Among 12 crystals that contain molybdenum, which one reaches a mean nearest-neighbour distance of 1.93 Å within 0.04 Å? The mean nearest-neighbour distance is calculated for a single candidate at a time, using revPBE in SIESTA 5.4.2. For every candidate we already know the mean atomic mass, given in the following table.

| candidate | mean atomic mass (u) |
|---|---|
| TaWMo2 (P2/m) | 139 |
| NbVMo2 (P2/m) | 84 |
| NbWMo2 (P2/m) | 117 |
| HfMoO5 (I4mm) | 51 |
| FeMo (CsCl type) | 76 |
| VCo2Ni2Mo (C2) | 64 |
| WMoO6 (R-3m) | 47 |
| WMoO6 (Amm2) | 47 |
| W3Mo2 (I4/mmm) | 149 |
| WMo7N8 (Cm) | 60 |
| WMo3O8 (Cmmm) | 50 |
| MoO3 (ReO3 type) | 36 |

To choose the next candidate, we rely on a trend seen in earlier results for crystals that contain molybdenum: a higher mean atomic mass mostly comes with a larger mean nearest-neighbour distance.

The first candidate is NbVMo2, and its mean nearest-neighbour distance comes out as 2.72 Å.

To bring the result down, we choose MoO3, whose mean atomic mass is lower at 36 u. The calculation gives 1.92 Å.

This crystal meets the target of 1.93 Å within the tolerance, which ends the search after two runs.